The task is to determine the share of Se replaced by Te at which the density of LiGaSe2 (P-4m2) reaches 4.261 g/cm³, within 0.020 g/cm³. This is addressed by calculations with PET-OMat-S in UPET 0.3.1. Calculations are available only at the following settings: 0, 25, 75 and 100 %.

An initial run is made at 0 % and gives 4.102 g/cm³.

The first run, at the extreme setting, fell short of the target. The search is thus confined to one side, and the next run, at 25 %, gives 4.255 g/cm³. This is within the tolerance of the target, and the search ends.